Searching crystals that contain boron for a wanted density

The task was to find a crystal with a density of 3.67 g/cm³, within 0.07 g/cm³, among 13 crystals that contain boron. Calculations used r2SCAN+rVV10 in VASP 6.6.1, one crystal after another.

For each candidate, the mean atomic mass was known in advance. The table gives it.

| candidate | structure | mean atomic mass (u) |
|---|---|---|
| Al3B3P2N4 | P3m1 | 19.28 |
| B4AsN3 | Amm2 | 20.02 |
| AlBP2 | P-4m2 | 24.93 |
| GaBPN | P3m1 | 31.38 |
| BAsO4 | I-4 | 24.95 |
| AlBN2 | Pmma | 16.45 |
| BS | wurtzite | 21.44 |
| AlB2PN2 | I-4m2 | 17.93 |
| BP | wurtzite | 20.89 |
| BS | NiAs type | 21.44 |
| AlB5Sb2N4 | P3m1 | 31.72 |
| BPO4 | I-4 | 17.63 |
| BSbP2 | P-3m1 | 48.63 |

Among crystals that contain boron, a higher mean atomic mass had mostly gone with a higher density in earlier results. We used this to choose. AlB5Sb2N4 was calculated first. The density was 4.27 g/cm³. That was too high. So a crystal with a lower mean atomic mass came next: AlBP2, with 24.93 u. It gave 2.63 g/cm³. We drew a straight line through the last two results. It reached the target at a mean atomic mass of about 29.24 u. The closest remaining candidate was GaBPN (31.38 u). It gave 3.95 g/cm³. The result was above the target. We chose BAsO4, whose mean atomic mass was lower at 24.95 u. It gave 3.69 g/cm³. This crystal met the target of 3.67 g/cm³. The search ended.